The question here is at which share of Ru replaced by Co the net spin moment per atom of TiNbRu2 (P4/mmm) reaches 0.629 μB, within 0.020 μB. It is answered with PBEsol calculations in GPAW. For this question the available runs cover 25, 50, 75 and 100 % only.

A first calculation at 50 % returns 0.382 μB.

Since the result is too low and one run cannot indicate the direction, 25 % is tried next, with the result 0.240 μB.

A straight line through the last two runs reaches the target at about 93 %. The nearest available setting is 100 %, which gives 0.618 μB.

With this the result falls inside the tolerance, so no further runs are needed.